Locating a given effective hole mass among crystals of space group R3m

The question addressed was which of 9 crystals of space group R3m would have an effective hole mass of 0.50 mₑ with a tolerance of 0.01 mₑ. Calculations with LDA in CP2K 2026.2 were performed on one candidate at a time. The table below gives the band gap of every candidate, as known from previous calculations.

| candidate | band gap (eV) |
|---|---|
| ZnAlInO4 | 1.9 |
| ScBi2SbSe6 | 0.3 |
| ScBi2SbS6 | 0.6 |
| Ga2PBr | 1.0 |
| AlGa3P4 | 1.4 |
| Zn2SeS | 1.4 |
| Mg3Cd5Te6Se2 | 0.6 |
| GaInS2 | 0.8 |
| ScBi2SbTe6 | 0.4 |

The choice of candidates was guided by earlier results for crystals of space group R3m, in which the effective hole mass was mostly larger where the band gap was larger.

The first calculation, for ScBi2SbSe6, yielded 0.24 mₑ. To raise the result, a candidate with a larger band gap was selected, namely ScBi2SbS6 (0.6 eV). It gave 0.35 mₑ. A linear estimate based on the last two results gave a band gap of about 1.0 eV. The candidate Ga2PBr, with 1.0 eV, was closest and resulted in 0.50 mₑ. With this result the search was complete, as the crystal met the target.